Which of 9 crystals of two elements has a band gap of 2.0 eV within 0.2 eV? Band gap is calculated one candidate at a time with PBEsol in CP2K 2026.2. Structures were relaxed beforehand with r2SCAN+D3(BJ). Candidates and their known mean atomic mass:

```
candidate      mean atomic mass (u)
Te2C (rutile)                  89.1
Se2C (Pbcn)                    56.7
Se2C (R-3c)                    56.7
CS2 (R-3c)                     25.4
CO2 (Pnma)                     14.7
HfTe5 (Cmcm)                  136.1
CO2 (rutile)                   14.7
CS2 (Pbcn)                     25.4
CO2 (Pbcn)                     14.7
```

Earlier results for crystals of two elements show that a higher mean atomic mass mostly goes with a smaller band gap. This guides the choice of candidates.

For CO2 (Pbcn), the first candidate, band gap is 6.8 eV.

The result is too high, which points to a higher mean atomic mass. The next candidate is therefore Te2C, with a mean atomic mass of 89.1 u, and it gives 0.7 eV.

Below the target, so a lower mean atomic mass is tried next. Se2C (Pbcn), at 56.7 u, gives 2.0 eV.

This crystal is the one looked for, and the search ends here.